This section looks for the biaxial strain in the (10-10) plane at which the in-plane stress of Ta6CN2 (P312) is -10.353 GPa, within 0.900 GPa. All runs use r2SCAN in VASP. Calculations can be carried out only at the following settings: -1.6, -0.8, +0.8 and +1.6 %.

A first run at +1.6 % yields 8.387 GPa. At this stage the value is too high. Given that more stretching needs more tensile stress, +0.8 % is the setting to try next, and it gives 4.424 GPa. The last two runs, joined by a straight line, put the target near -2.18 %. -1.6 % is the closest available setting and gives -9.749 GPa. The search is complete, since this value is within the tolerance.